Locating a target density of states near the Fermi level for Mn2Co2N (P4/mmm) by varying the biaxial strain in the (110) plane

At what biaxial strain in the (110) plane does the density of states near the Fermi level of Mn2Co2N (P4/mmm) come to 0.64 states/eV per atom, within a tolerance of 0.01 states/eV per atom? This is settled by calculations at the r2SCAN level in VASP 6.6.1. The crystal structures had previously been relaxed with PBEsol. Calculations are, however, available only at -2, -1, 0, +1 and +2 %, so the answer must be drawn from these settings alone.

The calculation at 0 % returns 0.62 states/eV per atom. The value falls short of the target. Since one run alone does not reveal the direction of change, a further calculation is performed at -2 %, yielding 0.67 states/eV per atom. Drawing a straight line through the two most recent results, one expects the target at roughly -0.8 %. At -1 %, the nearest available setting, the value is 0.65 states/eV per atom. This falls within the tolerance, and the search concludes after three runs.

The runs described above are listed in the table below, in the order in which they were carried out.

```
strain (%)  DOS within 0.2 eV of the Fermi level (states/eV per atom)
0                                                                0.62
-2                                                               0.67
-1                                                               0.65
```